## Matching a required Fermi velocity among crystals of three elements

Goal: a Fermi velocity of 4.688 ×10⁵ m/s, within 0.200 ×10⁵ m/s, among 12 crystals of three elements. Candidates are run singly with AM05 in Quantum ESPRESSO. Crystal structures were relaxed beforehand with r2SCAN.

Known mean atomic mass for all candidates is listed below.

| candidate | structure | mean atomic mass (u) |
|---|---|---|
| Zn2CuPd | P4/mmm | 75.18 |
| V2CrFe | Heusler | 52.43 |
| CuPd2Ge | Heusler | 87.25 |
| TaCrN2 | Imm2 | 65.24 |
| TaMoN2 | Imm2 | 76.23 |
| NbWC2 | Pmm2 | 75.19 |
| ZnGeAs2 | R3m | 71.96 |
| CuPd2Sn | Heusler | 98.77 |
| CuAuO2 | R-3m | 73.13 |
| VWC2 | Pmm2 | 64.70 |
| TaSiC2 | P-4m2 | 58.26 |
| Ni2CuSn | F-43m | 74.91 |

For crystals of three elements, earlier results link a higher mean atomic mass to a higher Fermi velocity in most cases. This trend guides which candidate comes next.

First run: TaMoN2, giving 5.014 ×10⁵ m/s. To bring the value down, Ni2CuSn (mean atomic mass 74.91 u, so lower) is tried: 6.139 ×10⁵ m/s. Ni2CuSn shifted the value the wrong way. Mean atomic mass does not account for everything here. TaCrN2 follows, chosen for its lower mean atomic mass of 65.24 u. Result: 2.681 ×10⁵ m/s. Estimating linearly, the target corresponds to a mean atomic mass of about 70.85 u. ZnGeAs2, at 71.96 u, is run next and gives 4.708 ×10⁵ m/s. With this result inside the tolerance, this crystal is the answer. The search ends.